### Adjusting biaxial strain in the (0001) plane to reach a target Fermi velocity in IrRu (P-3m1)

Calculations at the WC level in FLEUR MaX-R8.1 are used here to find at which biaxial strain in the (0001) plane the Fermi velocity of IrRu (P-3m1) equals 5.15 ×10⁵ m/s, within 0.01 ×10⁵ m/s. Before these calculations, all structures were relaxed with r2SCAN. We can run the calculations at -3, -2, -1 and 0 %, and at no other settings.

At −1 %, the first result is 5.20 ×10⁵ m/s.

The result lies above the target. To find out which way to move, a second run is made at 0 %, giving 5.15 ×10⁵ m/s. Being within the tolerance, this result concludes the search.